**Finding the biaxial strain in the (0001) plane that gives TiNbSi2C4 (P3m1) a chosen density**

For TiNbSi2C4 (P3m1), the question is at which biaxial strain in the (0001) plane the density reaches 4.44 g/cm³, within 0.01 g/cm³. Calculations with PBEsol in VASP 6.6.1 answer it one run at a time. The calculations can only be carried out at a fixed set of settings, namely -2.4, -1.6, -0.8 and 0 %.

We begin at 0 %, which gives 4.29 g/cm³.

The value so far is too low. Since stretching a crystal usually lowers its density, the next setting to try is -0.8 %, on the side this points to. It gives 4.34 g/cm³.

Following a straight line through the latest two runs leads to roughly -2.40 %. At -2.4 %, the closest setting, the value is 4.44 g/cm³.

The value now falls within the accepted range around the target, so the search is complete after three runs.